## A screen of crystals that contain strontium for a chosen formation energy

Goal: a formation energy of −0.7941 eV/atom, within 0.1000 eV/atom. Candidates: 10 crystals that contain strontium. Method: PBEsol in Quantum ESPRESSO, one candidate per run. Each candidate's volume per atom has been calculated before. The values are listed below.

| candidate | volume per atom (Å³) |
|---|---|
| Sr3FeN3 (P6_3/m) | 18.32 |
| Sr2FeCoO6 (Fm-3m) | 10.76 |
| Sr2HfPbO6 (Pmm2) | 14.51 |
| BaSrAu10 (P6/mmm) | 21.01 |
| BaSrZrRuO6 (Pmmm) | 13.23 |
| SrTaSe2 (P-6m2) | 25.52 |
| BaSrZrHfO6 (P4/nmm) | 14.25 |
| SrZn2As2 (P-3m1) | 21.76 |
| Sr2ZrHfO6 (C2/m) | 13.61 |
| Sr3CaAl6O13 (R3m) | 15.79 |

Among crystals that contain strontium, earlier results link volume per atom and formation energy: those with a larger volume per atom mostly have a higher formation energy. This helps us pick.

First candidate: Sr2HfPbO6. Result: −2.5721 eV/atom. This is too low. So the next crystal should have a larger volume per atom. We take BaSrAu10, with volume per atom 21.01 Å³. It gives −0.4285 eV/atom. A straight line through the last two results reaches the target at a volume per atom near 19.90 Å³. The closest candidate still left is Sr3FeN3 (18.32 Å³), which gives −0.7804 eV/atom. This is the crystal we wanted. It took three runs.